**Share of Mg replaced by Zn needed for a chosen mean nearest-neighbour distance in Mg2SiSnN4 (I-4)**

Target: a mean nearest-neighbour distance of 1.8845 Å for Mg2SiSnN4 (I-4), within 0.0002 Å. Setting: share of Mg replaced by Zn. Method: PBE in VASP. Runs can be done only at 0, 25, 50, 75 and 100 %, and at no other settings.

At 75 %, the first result is 1.8851 Å. The value is too high so far. One run is not enough to tell which direction helps, so we try 50 % next, which gives 1.8897 Å. The result moved the wrong way, so 100 %, on the other side, comes next. It gives 1.8841 Å. The search ends without a match. The target of 1.8845 Å falls between the results for the neighbouring settings 75 % and 100 %, and both miss the tolerance. 100 % comes closest with 1.8841 Å. Interpolating linearly puts the target at roughly 90 %.